Selecting from crystals that contain hafnium by their formation energies

Calculations with PBEsol, carried out in VASP 6.6.1 for one candidate after another, are used to find which of 13 crystals that contain hafnium has a formation energy of -2.4065 eV/atom within 0.0800 eV/atom. The table that follows lists the mean nearest-neighbour distance of each candidate, taken from earlier calculations.

```
candidate          structure  mean nearest-neighbour distance (Å)
Hf3Ti4N7                C2/m                               2.1376
HfTi5Ge4                P4/m                               2.5887
ZrHfNb2Si4              Pmmm                               2.6256
ZrHf6TaN8               Fmm2                               2.2262
Hf3SnSe8                  P2                               2.6075
Hf2CN                   Pmmn                               2.2568
HfNb2WO8                Pmmm                               2.0133
Hf2InN3                 Immm                               2.2611
HfSiSn2O8                 Pm                               1.9423
HfTi2Pb3O9              Cmm2                               2.0236
Sr2HfNbO6               P4/m                               2.1462
MgHf2B6                 R-3m                               2.0229
CsHfF3      cubic perovskite                               2.3730
```

Previous results for crystals that contain hafnium indicate that a larger mean nearest-neighbour distance mostly comes with a higher formation energy. Candidates are chosen with this in mind. A first calculation, for MgHf2B6, yields a formation energy of -0.7156 eV/atom. Above the target as it is, this result calls for a crystal with a smaller mean nearest-neighbour distance. The choice falls on HfSiSn2O8, with 1.9423 Å, which gives -2.4030 eV/atom. This crystal is the one sought, and the search ends after two runs.